We seek the strain along [010] under uniaxial stress at which Sc2S3 (C2/m) has a volume per atom of 20.54 Å³ (tolerance 0.02 Å³). The volume per atom is calculated with WC, using Quantum ESPRESSO 7.5. We may carry out runs at -2.25, -1.5, -0.75 and 0 % and at no intermediate or additional settings.

We start at 0 % and obtain 20.67 Å³. The value so far is too high. Since stretching a crystal usually gives it more volume, the next setting to try is -0.75 %, which gives 20.59 Å³. A straight line through the last two runs reaches the target at about -1.22 %. The nearest available setting is -1.5 %, which gives 20.51 Å³. Neither -1.5 % nor -0.75 % gives a result within the tolerance, although the target of 20.54 Å³ lies between them and no setting exists in between. The closest result is that of -1.5 %, namely 20.51 Å³. A straight line through the two results meets the target at about -1.22 %.